At which strain along [11-20] under uniaxial stress does Al2AsP (P3m1) reach a band gap of 1.13 eV, within 0.01 eV? We determine this by LDA calculations with the unnamed plane-wave code. The runs can only be carried out at the following settings: 0, +0.5, +1 and +1.5 %.

The starting point is 0 %, with a result of 1.20 eV.

The first run used a setting at one end of the available range, and its result came out too high. Only settings on one side are left to try, so the next run uses +0.5 %. It gives 1.17 eV.

The last two runs, joined by a straight line, point to roughly +1.17 %. At +1 %, the nearest setting available, the result is 1.13 eV.

That is close enough to the target, and no further run is needed.